### Selecting one of the films with (10-10) faces by its electron affinity

Which of 14 films with (10-10) faces has an electron affinity of 3.22 eV, within 0.09 eV? The electron affinity is calculated for one candidate at a time, with PBE+D3(BJ) in CP2K. Structure relaxation was done earlier, with PBEsol. Earlier calculations provide the band gap of all candidates. They are collected in the table below.

| candidate | crystal structure | film | band gap (eV) |
|---|---|---|---|
| AlGa3In2N6(10-10) | P31m | 14.8 Å | 1.3 |
| Ba3Cl5F(10-10) | – | 14 Å, F at the surface | 4.9 |
| ZnO(10-10) | wurtzite | 11.2 Å | 0.9 |
| Al2GaInO6(10-10) | P-3m1 | 11.0 Å | 1.7 |
| Ba3ICl5(10-10) | – | 14 Å, I at the surface | 3.6 |
| BaNaBi(10-10) | P-62m | 22.3 Å | 0.3 |
| BaCl2(10-10) | – | 14 Å, Cl at the surface | 4.7 |
| GaAs(10-10) | wurtzite | 13.9 Å | 0.8 |
| AlN(10-10) | wurtzite | 5.4 Å | 2.6 |
| SiC(10-10) | P6_3mc | 10.7 Å, H-capped | 2.7 |
| Ge3Sn(10-10) | P-3m1 | 3.6 Å, H-capped | 1.1 |
| ZnTe(10-10) | wurtzite | 11.1 Å | 1.7 |
| CdPbS2(10-10) | R-3m | 5.8 Å | 1.1 |
| Ba3BrCl5(10-10) | – | 14 Å, Br at the surface | 4.5 |

In films with (10-10) faces, the band gap and the electron affinity mostly move in opposite directions, as earlier results show. Those with a larger band gap thus tend to have a smaller electron affinity. This guided the search.

First, CdPbS2(10-10) is tried. It gives an electron affinity of 3.89 eV.

The value is too high. The search moves to a larger band gap. AlN(10-10), with 2.6 eV, gives 3.20 eV.

The crystal meets the condition. The search took two runs.